Searching crystals of space group P-6m2 that contain phosphorus for a chosen formation energy

The question is which of 10 crystals of space group P-6m2 that contain phosphorus has a formation energy of -1.0097 eV/atom, within 0.0500 eV/atom. We calculate the formation energy one candidate at a time, with PET-MAD-S 1.6 in UPET.

The table below gives the mean nearest-neighbour distance of the candidates, as found in earlier calculations.

```
candidate  mean nearest-neighbour distance (Å)
Ta4NbP5                                   2.53
Ti2P4Se                                   2.36
Y4AsPSe3                                  2.82
RbPb2PBr2                                 3.15
Ti2P4S                                    2.34
Ti2P4Te                                   2.42
Cu3SbP                                    2.28
CdHgPF                                    2.49
LaZn3As2P                                 2.43
Y2AlP3                                    2.74
```

Earlier results for crystals of space group P-6m2 that contain phosphorus show that those with a larger mean nearest-neighbour distance mostly have a lower formation energy, and this guides the choice.

Our first choice is Ti2P4Se. The result is -0.1366 eV/atom. Since the value is too high, we pick a candidate with a larger mean nearest-neighbour distance. That is Y2AlP3, at 2.74 Å, which yields -1.1411 eV/atom. Since the value is too low, we pick a candidate with a smaller mean nearest-neighbour distance. That is Ta4NbP5, at 2.53 Å, which yields -1.0337 eV/atom. This crystal satisfies the requirement, and we can stop after three runs.